Among 14 crystals of space group Pmm2 that contain vanadium, the task is to find a crystal whose formation energy is 0.476 eV/atom to within 0.100 eV/atom. The formation energy is calculated with PBEsol, in GPAW 26.7.0, candidate by candidate.

The mean atomic mass of each candidate is already known and is listed below.

```
candidate,mean atomic mass (u)
V2GeSnH2,49.21
HfTi2VSi4,54.69
YZrTaV,103.01
VAuSeO,85.72
ZrTiTaV,92.75
LaVPb2O6,70.02
Ta2NbVO10,47.55
HfVSiGe,82.54
VMoN2,43.73
Sr2VInS6,53.34
NbVWMoO10,41.69
V2SiSnH2,41.78
TiTaNbVO8,41.72
LuZrTaV,124.52
```

For crystals of space group Pmm2 that contain vanadium, earlier data link a higher mean atomic mass to a higher formation energy in most cases, and this steers the selection. The first candidate is NbVWMoO10, with a formation energy of -2.235 eV/atom. The result falls short, so a higher mean atomic mass is tried: YZrTaV, at 103.01 u, gives 0.456 eV/atom. That matches the target of 0.476 eV/atom within the tolerance, so this is the crystal looked for, found after two runs.